This search looks for the biaxial strain in the (100) plane at which the strain normal to the plane of Zn3CdHg2O6 (Cm) comes to -1.7 %, to within 0.3 %. LDA calculations, run in CP2K. We can compute at -3, -1.5, +1.5 and +3 %, and at no setting in between.

The starting run, at -1.5 %, yields 1.7 %. Current result: too high. Because a crystal that is stretched in a plane usually gets thinner across it, +3 % is the setting to try next. The run gives -3.4 %. A straight line through the last two runs reaches the target near +1.5 %. Nearest available setting +1.5 % gives -1.7 %. The target is met within tolerance after three runs. No further runs.